## Searching crystals of space group P3m1 for a given band gap

The search covers 10 crystals of space group P3m1 and seeks a band gap of 0.9 eV, within 0.2 eV. Each step is one G0W0@PBE calculation in VASP. Structures had been relaxed with r2SCAN before these calculations.

The table lists the known mean atomic mass of each candidate.

| candidate | mean atomic mass (u) |
|---|---|
| InBN2 | 38 |
| GaBN2 | 27 |
| Si5Ge | 36 |
| ScAlBN3 | 21 |
| KMgBiH6 | 31 |
| InAlSb2 | 96 |
| Ga2InP3 | 58 |
| MgZn3O4 | 36 |
| SiC2 | 17 |
| AlBN2 | 16 |

The choice uses a trend from earlier results for crystals of space group P3m1: where the mean atomic mass is higher, the band gap is mostly smaller.

Starting with Ga2InP3, the calculation gives 1.7 eV. Too high, so next a crystal with a higher mean atomic mass: InAlSb2, at 96 u. It gives 0.9 eV. The target of 0.9 eV is met by InAlSb2, at 0.9 eV.